**What biaxial strain in its plane gives TaWSe4 (single layer) the mean nearest-neighbour distance we are after**

The question was at which biaxial strain in its plane the mean nearest-neighbour distance of TaWSe4 (single layer) reaches 2.5533 Å, to within 0.0007 Å. I've tried to answer it with PET-OMAD-S calculations in UPET. The set-up only allows runs at 0, +0.75, +1.5 and +2.25 %, so I can't check any intermediate values.

The first run, at 0 %, gave 2.5446 Å. So far the value had come out too low. As stretching a crystal usually moves its atoms apart, the sensible next step was +1.5 %, and that run gave 2.5534 Å. That falls within the tolerance, so no further runs were needed. Exactly 2.5533 Å would, by interpolation between the runs, correspond to about +1.483 %.